## Finding the pressure that gives Si11Sn (Cm) the wanted lattice parameter b

To find the pressure that brings the lattice parameter b of Si11Sn (Cm) to 3.8023 Å, within a tolerance of 0.0060 Å, a sequence of r2SCAN calculations was run with VASP. Only the settings 0, 2, 4, 6 and 8 GPa are accessible to the calculations, which restricts the comparison to these points.

The opening run is made at 0 GPa and returns 3.8951 Å.
The result so far was too high, and since pressure usually shortens the lattice parameters, the next run used 4 GPa, which gave 3.8315 Å.
A linear estimate based on the two latest runs gives roughly 5.8 GPa, and the calculation at the closest available setting, 6 GPa, returns 3.8035 Å.
This lies within the tolerance, and the search ended there.